The strain along [1-100] under uniaxial stress is varied until the calculated minimum direct gap of ZnS (R3m) comes within 0.007 eV of 1.997 eV. All runs use PBEsol in VASP. Results may be obtained at -4.5, -3, -1.5 and 0 %, but not at intermediate or other settings.

The initial run is made at 0 % and gives 2.141 eV. At the limit of the range the value obtained was higher than required. The search therefore moves inward to −1.5 %, for which the calculation gives 2.099 eV. A straight line through the last two runs reaches the target at about −5.1 %. The nearest available setting, −4.5 %, gives 1.999 eV. This result lies within the tolerance, and the search ended.